Calculations with SevenNet-l3i5+D3(BJ) in SevenNet are used to identify, among 11 crystals of two elements, a crystal with an elastic constant C11 of 90.40 GPa, within 10.00 GPa. Candidates are taken one at a time. For each candidate, the formation energy has been determined in earlier calculations:

```
candidate           formation energy (eV/atom)
SrO (rock salt)                         −2.867
Sb2S3 (R-3m)                            −0.357
Bi2Se3 (R-3m)                           −0.407
SrTe (rock salt)                        −1.775
Sb2Se3 (R-3m)                           −0.286
HfO2 (P4_2/nmc)                         −3.580
ZrO2 (P4_2/nmc)                         −3.378
KN3 (R-3m)                              −0.286
Bi2Te3 (R-3m)                           −0.250
Sn3N4 (P6_3/m)                           0.165
InAs (zinc blende)                      −0.170
```

Among crystals of two elements, earlier calculations indicate that those with a higher formation energy generally have a lower elastic constant C11, and the selection was made on this basis.

Starting with HfO2, the calculated value is 365.61 GPa.

This result is too high, so a crystal with a higher formation energy is taken next: InAs, with −0.170 eV/atom. It gives 74.51 GPa.

From the last two results, a linear estimate gives a formation energy of roughly −0.356 eV/atom. The nearest remaining candidate, Sb2S3, has −0.357 eV/atom and gives 89.73 GPa.

As the result lies within the tolerance, the search ended with this crystal.